## Screening of crystals that contain cadmium for a given volume per atom

From a set of 11 crystals that contain cadmium, a crystal with a volume per atom of 13.1 Å³, within 0.8 Å³, is to be found. For this, PBEsol calculations in VASP 6.6.1 are carried out on one candidate after another.

The table below gives the known mean atomic mass of every candidate.

| candidate | structure | mean atomic mass (u) |
|---|---|---|
| RbCdBr3 | cubic perovskite | 87.52 |
| Cd5TeS4 | R3m | 81.79 |
| Cd4HgSe5 | I-4 | 104.51 |
| Mg3Mn2CdO6 | Cm | 32.60 |
| Mg2Cd3Te5 | I-4m2 | 102.38 |
| Zn5CdSe2S4 | Cm | 60.46 |
| MgCdS2 | R3m | 50.21 |
| MgCd3Se2S2 | Amm2 | 72.95 |
| Cd3HgSe4 | Pc | 106.71 |
| ZnCdCu2O4 | Pm | 46.11 |
| Cd3Se2S | Cmc2_1 | 87.87 |

Among crystals that contain cadmium, earlier results indicate that a higher mean atomic mass mostly goes with a larger volume per atom. The search uses this as a guide.

1. The search starts with RbCdBr3, for which the calculation gives 32.5 Å³.
2. Because the result lies above the target, the choice falls on a crystal with a lower mean atomic mass, namely Mg3Mn2CdO6 (32.60 u). The calculated value is 12.9 Å³.

With this result inside the tolerance, the search identifies this crystal as the one sought.